This section seeks, among 8 crystals of space group R-3m that contain oxygen, one whose minimum direct gap is 1.65 eV within 0.08 eV. Each candidate is calculated in turn with LDA in SIESTA. Relaxed structures were taken from a prior step with r2SCAN.

Listed below is the mean atomic mass of each candidate, which is already known.

```
candidate  mean atomic mass (u)
Mg4Zn3O7                     29
ZrHf3O8                      63
LiBiO2                       62
NaBiO2                       66
RbBiO2                       82
KBiO2                        70
Zr4HfO10                     47
Zr3HfO8                      48
```

Earlier results for crystals of space group R-3m that contain oxygen show that those with a higher mean atomic mass mostly have a smaller minimum direct gap. This guides the choice among the candidates. First, Zr3HfO8 is calculated, giving a minimum direct gap of 3.57 eV. With the value too high, RbBiO2 follows, having a higher mean atomic mass of 82 u. It gives 1.55 eV. Next comes KBiO2, chosen for its lower mean atomic mass of 70 u because the last result was too low, and it yields 1.66 eV. The tolerance is satisfied, which identifies this crystal as the one the search was looking for.